Ca2N (R-3m): biaxial strain in the (0001) plane required for a given volume per atom

The biaxial strain in the (0001) plane at which the volume per atom of Ca2N (R-3m) equals 23.05 Å³, to within 0.06 Å³, is found by calculations in VASP 6.6.1 with PBEsol. The calculations are restricted to the settings -1.5, -0.75, 0, +0.75 and +1.5 %.

First run: 0 %, result 23.25 Å³. The value so far is too high. Since stretching a crystal usually gives it more volume, the next run uses -1.5 %. It gives 22.62 Å³. A straight line through the last two runs reaches the target at about -0.48 %. The nearest available setting is -0.75 %, which gives 22.93 Å³. Between -0.75 % and 0 % there is no further setting, and the target 23.05 Å³ falls between their results. Neither is within the tolerance. The best available setting is -0.75 %, which gives 22.93 Å³. Interpolating linearly gives an estimate of about -0.47 %.